### Cr3FeO6 (R3): biaxial strain in the (0001) plane required for a given density

For Cr3FeO6 (R3), which biaxial strain in the (0001) plane gives a density of 5.13 g/cm³ within 0.01 g/cm³? Calculations with MACE-MPA-0 in MACE decide. Restriction: the setting is limited to -3, -2, -1 and 0 %.

Run 1 (0 %): 4.95 g/cm³. The value so far is too low. Since stretching a crystal usually lowers its density, the next setting is -1 %, on the side this indicates. It gives 5.03 g/cm³. A straight line through the last two runs reaches the target at about -2.2 %. The nearest available setting is -2 %, which gives 5.08 g/cm³. Estimate (straight line, last two runs): -3.0 %. Available setting closest to it: -3 %, with 5.13 g/cm³. This is close enough to the target, and the search ends here after four runs.

Summary of runs in the sequence carried out:

| strain (%) | density (g/cm³) |
|---|---|
| 0 | 4.95 |
| -1 | 5.03 |
| -2 | 5.08 |
| -3 | 5.13 |